We searched for the share of Sn replaced by C that brought the mean nearest-neighbour distance of TiFe2Sn (Heusler) to 2.59 Å, to within 0.01 Å, using r2SCAN calculations in the unnamed code. Only a fixed set of settings was available for the simulations: 0, 25, 50, 75 and 100 %.

A first calculation at 75 % yielded 2.35 Å.

The first value was too low. Without knowing which way to move, we ran a second calculation at 50 %, which gave 2.43 Å.

Fitting a straight line to the last two runs gave an estimate of about 0 %. The closest available setting was 0 %, and it yielded 2.59 Å.

That was close enough to 2.59 Å, and the search ended after three runs.

The table that follows records all the runs in the order they took place.

```
share replaced (%),mean nearest-neighbour distance (Å)
75,2.35
50,2.43
0,2.59
```